This section looks for the pressure at which the mean nearest-neighbour distance of NbSe2 (P6_3/mmc) comes to 2.5894 Å (to within 0.0008 Å). The calculations use PBE+D3(BJ) in GPAW. A run may be requested at 0, 1, 2 and 3 GPa, but not at any other setting.

The first run, at 2 GPa, gives 2.5795 Å. The current value is too low. It is known that pressure usually brings the atoms closer together, so the appropriate next step is 0 GPa, for which the value is 2.5899 Å. Since this is close enough to 2.5894 Å, the search ends at this point.